**The effective hole mass of crystals of space group I-4m2: a search for a given value**

The question was which of 9 crystals of space group I-4m2 had an effective hole mass of 0.21 mₑ, within 0.04 mₑ. The effective hole mass was calculated for one candidate at a time with PBEsol in VASP 6.6.1. Before the search, the band gap of every candidate was available from earlier work, and these values were tabulated as follows.

```
candidate    band gap (eV)
Si4GeC5                1.3
Al5In2Sb7              0.8
Cd5Se2S3               0.7
MgZn2S3                2.4
Ga5In2N7               0.7
Al2GaSb2As             0.4
Al3Ga2In2P7            1.5
LaTaSi2O8              3.0
ThHfSi2O8              4.7
```

Among crystals of space group I-4m2, earlier results had shown that a larger band gap was mostly accompanied by a larger effective hole mass. I used this to choose the next candidate.

Starting with LaTaSi2O8, the effective hole mass was found to be 1.23 mₑ. As the result lay above the target, Al2GaSb2As was taken next for its smaller band gap of 0.4 eV, and it gave 0.11 mₑ. This was too low, so a crystal with a larger band gap was tried next: Cd5Se2S3, with a band gap of 0.7 eV. It gave 0.22 mₑ. This crystal met the target within the tolerance, which concluded the search after three runs.